**Finding the pressure at which Co4SnP (P-6m2) reaches a chosen lattice parameter c**

Using MACE 0.3.16 with MACE-MPA-0, several runs were made to find the pressure at which Co4SnP (P-6m2) has a lattice parameter c of 5.0440 Å, allowing a difference of 0.0060 Å. Calculations can only be carried out at the following settings: 0, 4, 8 and 16 GPa.

A first run is made at 0 GPa, and it gives 5.0804 Å.

At this stage the value is too high. Since pressure usually shortens the lattice parameters, the search moved to 4 GPa, and the calculation there gave 5.0435 Å.

The result is within the tolerance, so the search is complete after two runs.

Interpolation between the runs gives about 3.95 GPa as the setting for exactly 5.0440 Å.